At which pressure does the lattice parameter b of NbSe2F (Amm2) reach 9.4628 Å, within 0.0200 Å? We answer this with MACE-MPA-0 calculations in MACE. Our choice is restricted to 0, 2, 4 and 6 GPa, because these are the only settings at which a run can be done.

The first run, at 0 GPa, gives 9.7971 Å. At this point the value is too high. Recall that pressure usually shortens the lattice parameters. Following this, we move to 4 GPa, which gives 9.5884 Å.

A straight line through the last two runs reaches the target at about 6.4 GPa. The nearest setting available is 6 GPa, and it gives 9.4701 Å. This is close enough to 9.4628 Å, so the search is complete after three runs.

Here are the runs from this section once more, in the order in which they were done.

| pressure (GPa) | b (Å) |
|---|---|
| 0 | 9.7971 |
| 4 | 9.5884 |
| 6 | 9.4701 |